Finding the pressure that gives LaTe (rock salt) a set lattice parameter a

Find, with PBE in VASP 6.6.1, the pressure that gives LaTe (rock salt) a lattice parameter a of 6.38 Å within 0.01 Å. Only the settings 0, 1.5, 3 and 4.5 GPa are available for runs.

Start at 0 GPa, which gives 6.48 Å. The value is too high. Since pressure usually shortens the lattice parameters, the next setting is 1.5 GPa, which gives 6.43 Å.

Drawing a straight line through the last two results gives roughly 3.0 GPa. The closest setting, 3 GPa, yields 6.38 Å. This is within the tolerance of the target, so the search ends.